Question: at which share of B replaced by P does the lattice parameter c of WB (I4_1/amd) reach 19.918 Å, within 0.200 Å? Calculations with PET-OMat-S in UPET 0.3.1 are used to answer it. For this search, runs are limited to 0, 6.25, 12.5 and 25 %.

The search starts at 12.5 %, which gives 17.074 Å. The value is too low. With a single run the direction is unknown, so a second run follows at 0 %, giving 16.956 Å.

Wrong direction. The next setting, 25 %, lies on the opposite side and yields 20.003 Å. This is within the tolerance of the target, and the search stops after three runs.